### Finding a target band gap among crystals that contain zirconium

Among 10 crystals that contain zirconium, one with a band gap of 2.73 eV, within 0.10 eV, was sought. Each candidate was calculated in turn with PBE in CP2K 2026.2. Relaxed structures were taken from prior r2SCAN calculations. The following table lists the mean atomic mass of each candidate, which was known before any calculation.

```
candidate    structure  mean atomic mass (u)
Ba3Zr2S7        I4/mmm                 68.24
ZrSiGe2O8           Pm                 32.71
ZrHfH4            R-3m                 45.62
ZrTiGe2O8           P2                 34.36
ZrTi2NbSi8          Pm                 42.05
ZrHfNb2O8         C222                 48.63
ZrHfAl4O10        Amm2                 33.60
Sr4ZrTi3O12       Pmmm                 38.86
ZrWS4               Pc                 67.22
ZrSiGe2O6         Amm2                 36.06
```

Among crystals that contain zirconium, a higher mean atomic mass mostly went with a smaller band gap in earlier results, and the search made use of this. The first candidate was ZrHfAl4O10, with a band gap of 4.89 eV. Since the value was too high, ZrHfNb2O8 was calculated next, as its mean atomic mass of 48.63 u was higher. The result was 0.00 eV. A linear estimate from the last two results placed the target near a mean atomic mass of 40.24 u. The closest remaining candidate was Sr4ZrTi3O12, at 38.86 u, which gave 2.00 eV. A straight line through the last two results put the target at a mean atomic mass of about 35.29 u. Of the crystals left, ZrSiGe2O6 came nearest (36.06 u), and it gave 2.67 eV. This was the crystal that had been looked for, and the search ended after four runs.